At which share of Cu replaced by Pd does the lattice parameter c of Co2Cu (P2/m) reach 6.06 Å, within 0.01 Å? Calculations with PBEsol in the unnamed code answer the question. Calculations are available only at 0, 8.33, 12.5 and 25 %.

The search begins at 8.33 %, which gives 6.08 Å. The value is too high, and a single run does not tell which direction to take, so a second run follows at 25 %, giving 6.12 Å. The last step went the wrong way, so the next run is at 0 %, on the other side. It gives 6.06 Å. The result is within the tolerance, and with that the search is complete after three runs.

For reference, the runs are summarized below in the order in which they were performed.

```
share replaced (%)  c (Å)
8.33                 6.08
25                   6.12
0                    6.06
```